## Search for a target Young's modulus among crystals of four elements

Which of 8 crystals of four elements has a Young's modulus of 76 GPa, within 10 GPa? The Young's modulus is calculated for one candidate at a time with PET-OMAD-S in UPET. For each candidate, the volume per atom from earlier calculations is as follows.

```
candidate    structure  volume per atom (Å³)
ZnCd3Hg4Te8         Cm                33.612
TaNbWC3           P3m1                10.740
Ga3BSbP3          Pmm2                19.399
Ti3V3Al2C4        P3m1                11.457
NbRe2WP4          Pmm2                14.277
CsCdIBr2        P4/mmm                35.559
Mg3Sb2As2P2       Cmm2                26.288
Mg2SiGeSe6          R3                21.642
```

For crystals of four elements, earlier results indicate that the Young's modulus mostly falls as the volume per atom rises: a larger volume per atom usually means a lower Young's modulus. This informs the selection. The first candidate, Ga3BSbP3, gives a Young's modulus of 116 GPa. The value is too high. Mg2SiGeSe6 is calculated next, because its volume per atom of 21.642 Å³ is larger. The result is 74 GPa. This meets the target of 76 GPa within the tolerance, so the crystal is the one looked for.